Search for a target effective hole mass among crystals that contain selenium

Calculations with PBEsol in the unnamed code, made for one candidate at a time, are used to identify which of 11 crystals that contain selenium has an effective hole mass of 0.64 mₑ, within 0.02 mₑ.

Each candidate's band gap, from earlier calculations, appears in the table below.

```
candidate     structure  band gap (eV)
Zn5Se2S3            R3m          1.472
Zn3Cd3Se2S4        P3m1          1.110
AlAgTeSe     I2_12_12_1          0.960
Mg2Cd2SeS3           Cm          1.769
LiSbSe2            R-3m          0.520
AlAgSiSe4           I-4          1.837
Al2Au2SeS3           C2          1.594
MgZnCd2Se4          I-4          1.129
ZnGa2Se4            I-4          1.452
Cd4TeSe2S            Pm          0.353
MnCd3Se4           Pmm2          0.556
```

For crystals that contain selenium, earlier results indicate that the effective hole mass is mostly larger where the band gap is larger. This trend guides the choice. The search starts with MgZnCd2Se4, whose effective hole mass is found to be 0.26 mₑ. Too low a result leads to AlAgSiSe4, a candidate with a larger band gap (1.837 eV). The calculation gives 0.97 mₑ. Joining the last two results by a straight line gives a band gap of roughly 1.508 eV for the target. With a band gap of 1.472 eV, Zn5Se2S3 is the closest of those left, and its result is 0.33 mₑ. A straight line through the last two results places the target at a band gap of about 1.649 eV. Of the remaining candidates, Al2Au2SeS3 comes closest (1.594 eV), and it gives 0.63 mₑ. The result matches the target of 0.64 mₑ within the tolerance, so this is the crystal that was looked for.